Biaxial strain in the (0001) plane as a means of setting the minimum direct gap of MgCdSn2O6 (R3)

This study identifies, by calculation, the biaxial strain in the (0001) plane required for the minimum direct gap of MgCdSn2O6 (R3) to equal 2.37 eV within 0.01 eV. All runs use r2SCAN as implemented in VASP 6.6.1. Prior to these calculations, all structures were relaxed using PBEsol. The search is restricted to the discrete settings -1, -0.5, 0, +0.5 and +1 %.

At −1 %, the first run returns 2.55 eV.

The starting setting lay at the end of the available range and produced a value that was too high. Only settings on one side are thus admissible, and 0 %, tested next, gives 2.47 eV.

A straight line through the last two runs reaches the target at approximately +1.25 %. The nearest available setting, +1 %, gives 2.37 eV.

Agreement with 2.37 eV is thus achieved within the tolerance, concluding the search after three runs.